Search over 11 crystals of space group P-4m2 for a band gap of 2.390 eV, within 0.100 eV. One BLYP calculation per candidate, run in SIESTA. From earlier calculations, the volume per atom of each candidate is known:

<table>
<tr><th>candidate</th><th>volume per atom (Å³)</th></tr>
<tr><td>InCuH2O2</td><td>11.9</td></tr>
<tr><td>HfGeO4</td><td>11.5</td></tr>
<tr><td>Cd2TeSe</td><td>34.1</td></tr>
<tr><td>ZrGeO4</td><td>11.6</td></tr>
<tr><td>Zn2SO</td><td>16.7</td></tr>
<tr><td>Zn2PCl</td><td>27.1</td></tr>
<tr><td>HfTiO4</td><td>11.2</td></tr>
<tr><td>GaAl3N4</td><td>11.3</td></tr>
<tr><td>ZrHfO4</td><td>11.9</td></tr>
<tr><td>ZrTiO4</td><td>11.3</td></tr>
<tr><td>Sr3CaHg2Sn2</td><td>33.7</td></tr>
</table>

For crystals of space group P-4m2, earlier results link volume per atom and band gap: where the volume per atom is larger, the band gap is mostly smaller. This sets the order of the search. Run 1, Cd2TeSe: 0.271 eV. The result is too low. Moving to a smaller volume per atom, Zn2SO at 16.7 Å³ gives 0.625 eV. Too low, so a crystal with a smaller volume per atom is next: HfTiO4 (volume per atom 11.2 Å³). It gives 2.332 eV. That is within the tolerance around the target of 2.390 eV, so this crystal is the answer. The search took three runs.